Screening crystals that contain tin by formation energy

Using vdW-DF-C09 in SIESTA 5.4.2, we calculate the formation energy of 11 crystals that contain tin one at a time until one reaches −1.5234 eV/atom, within 0.1000 eV/atom. We already know the mean nearest-neighbour distance of each candidate from previous calculations. The values are as follows.

```
candidate,structure,mean nearest-neighbour distance (Å)
ZrHf2SnTe8,P2/m,2.89
GeSnSe4,P-3m1,2.69
Sr2TiSnO6,P4/mmm,2.13
CaSnF6,Fm-3m,2.02
ZrHf2SnSe8,P2/m,2.69
NiCu2PdSn4,P-3m1,2.60
CaTiSnPbO6,F-43m,2.13
MgSnS3,R3m,2.56
MoSnTe4,P3m1,2.90
ZrSnPb2O6,P4mm,2.16
Li2SnTe3,Imm2,2.72
```

Earlier results for crystals that contain tin show that those with a larger mean nearest-neighbour distance mostly have a higher formation energy. We use this to guide the choice.

1. We start with MoSnTe4, whose formation energy comes out at −0.0019 eV/atom.
2. Too high. A smaller mean nearest-neighbour distance should help, so we try MgSnS3 (2.56 Å) and get −0.8681 eV/atom.
3. We need a lower value, so we choose ZrSnPb2O6, with a smaller mean nearest-neighbour distance of 2.16 Å. Its result is −2.1549 eV/atom.

With a target of −1.5234 eV/atom, the results and the search rule bound the mean nearest-neighbour distance below by 2.16 Å and above by 2.56 Å. No untried candidate lies within these bounds, so the search stops after three runs without a result. The closest result is that of ZrSnPb2O6, −2.1549 eV/atom.